So here's the problem: of 13 crystals that contain zinc, which one has a formation energy of -1.41 eV/atom, to within 0.09 eV/atom? We'll compute the formation energy one candidate at a time, with MACE-MPA-0 in MACE. Each candidate's mean nearest-neighbour distance is already known from earlier calculations, and the table shows them.

\begin{tabular}{lrr}
\hline
candidate & structure & mean nearest-neighbour distance (Å) \\
\hline
Ti2ZnNi & P4/mmm & 2.6413 \\
MgZn2CdS4 & P3m1 & 2.4072 \\
ZrZn4Bi2P2 & P4/mmm & 2.5718 \\
ZnHg2Se3 & P3m1 & 2.6045 \\
ZnHg2Te3 & Imm2 & 2.7531 \\
ZrHfZn2 & P4mm & 2.8166 \\
Mg3ZnS4 & P3m1 & 2.4241 \\
Mg3ZnO4 & P2\_1/m & 2.1229 \\
MgZnNiAu & P4/mmm & 2.6469 \\
NaZnHBr2 & Pmmm & 2.4429 \\
ZnSi2SnO7 & C2 & 1.7129 \\
MgZnAl4O8 & F-43m & 1.9382 \\
ZnCdSnO4 & Pmc2\_1 & 2.0710 \\
\hline
\end{tabular}

The choice is guided by earlier results for crystals that contain zinc, in which a larger mean nearest-neighbour distance mostly came with a higher formation energy. We start with ZrZn4Bi2P2, and its formation energy comes out at -0.10 eV/atom. The value is above the target, so we move to Mg3ZnO4, with its smaller mean nearest-neighbour distance of 2.1229 Å. It gives -2.49 eV/atom. Using a straight line through the two latest results, we'd want a mean nearest-neighbour distance of about 2.3258 Å. Among those left, MgZn2CdS4 is nearest at 2.4072 Å, and its result is -0.90 eV/atom. Think of it as an interval on the number line, from 2.1229 Å to 2.4072 Å. That's where the mean nearest-neighbour distance ought to be, given the results and the rule behind the search. Every untried candidate lies outside it. The nearest point we actually reached is MgZn2CdS4, at -0.90 eV/atom, so the search ends there.